**Screening crystals of space group R-3m that contain selenium for a set value of maximum zone-centre phonon frequency without LO shift**

This report tracks a search among 11 crystals of space group R-3m that contain selenium for a maximum zone-centre phonon frequency without LO shift of 120.60 cm⁻¹ within 4.00 cm⁻¹, using PBE in VASP, one candidate per run.

Earlier calculations have already provided the bulk modulus of every candidate:

| candidate | bulk modulus (GPa) |
|---|---|
| Pb2TeSe | 42 |
| CoPtSe2 | 100 |
| Hg2SeS | 61 |
| CdPbSe2 | 54 |
| Sn2TeSe | 44 |
| BaMgSe2 | 45 |
| Sn2SeS | 51 |
| Pb2SeS | 50 |
| Ge2SeS | 61 |
| SnPbSe2 | 47 |
| MgPb3Se4 | 50 |

Among crystals of space group R-3m that contain selenium, a higher bulk modulus has mostly gone with a higher maximum zone-centre phonon frequency without LO shift in earlier results, and the choice follows this.

The first candidate is Ge2SeS, with a maximum zone-centre phonon frequency without LO shift of 191.12 cm⁻¹. Above target. The next candidate, Pb2TeSe, has a lower bulk modulus of 42 GPa and gives 117.81 cm⁻¹. This crystal fits the target within tolerance, so the search stops here.